Question: at which share of Sn replaced by C does the mean nearest-neighbour distance of SiSn (P-6m2) reach 1.752 Å, within 0.030 Å? Calculations with PBEsol in VASP 6.6.1 are used to find out. Calculations are limited to 0, 33.3, 66.7, 83.3 and 100 %.

Starting at 66.7 %, the calculation gives 1.910 Å. With the value above target, the next run goes to 33.3 % to see the trend. It gives 2.071 Å. Straight-line estimate: 99 %. The run at 100 %, nearest to it, yields 1.758 Å. Close enough to 1.752 Å. Stopped after three runs.

In the order they were carried out, the runs were as follows.

```
share replaced (%),mean nearest-neighbour distance (Å)
66.7,1.910
33.3,2.071
100,1.758
```